# Picking a candidate from crystals of four elements by elastic constant C12

We are looking among 14 crystals of four elements for one with an elastic constant C12 of 33 GPa, give or take 5 GPa. Candidates are calculated one by one with MACE-MPA-0+D3(BJ) in MACE 0.3.16.

We already have the mean nearest-neighbour distance of every candidate from earlier calculations. The table sums it up.

| candidate | mean nearest-neighbour distance (Å) |
|---|---|
| HfZn2SnO6 (R3) | 1.9994 |
| Li2TaSbO6 (R3) | 1.9859 |
| CuAsPCl (P3m1) | 2.4407 |
| AlGaIn3As5 (R3m) | 2.5294 |
| Ba2SrTi3O9 (P-3m1) | 2.1499 |
| TiZn2GeO6 (R3) | 1.9128 |
| NaTiCuN2 (P-4m2) | 2.1132 |
| LaScAl2O6 (P4/mmm) | 1.9851 |
| Ta2AgBiO7 (P4/mmm) | 2.1131 |
| NaSrIn3P4 (P-43m) | 2.6391 |
| GaIn2BiO6 (R3) | 2.0862 |
| Zn3Hg3Te5S (P3m1) | 2.6540 |
| LiMg2AlSe4 (I-42m) | 2.4564 |
| Na2TaNbO6 (R-3) | 2.0698 |

The choice is guided by earlier results for crystals of four elements, where a larger mean nearest-neighbour distance usually came with a lower elastic constant C12.

We start with Na2TaNbO6. Its elastic constant C12 is 85 GPa.

Too high. Next is CuAsPCl, whose mean nearest-neighbour distance is larger at 2.4407 Å, and it gives 30 GPa.

This is the crystal we were looking for, so the search stops after two runs.